Adjusting biaxial strain in the (11-20) plane to reach a chosen mean nearest-neighbour distance for Al5Ga3As8 (P3m1)

We want the biaxial strain in the (11-20) plane that brings the mean nearest-neighbour distance of Al5Ga3As8 (P3m1) to 2.4680 Å, give or take 0.0020 Å. Calculations with r2SCAN, run in VASP 6.6.1, are used to find it. Runs can only be done at -2.4, -1.2, 0, +1.2 and +2.4 %. Nothing in between is available.

Starting at +1.2 %, the result is 2.4624 Å. Because stretching a crystal usually moves its atoms apart, and the current value is too low, +2.4 % is the setting to try next. It gives 2.4710 Å. Closing this one unmatched. +2.4 % is the closest result (2.4710 Å), but like its neighbour it sits outside the tolerance. Since 2.4680 Å lies between the results for +1.2 % and +2.4 %, a straight-line estimate puts it at about +2.0 %.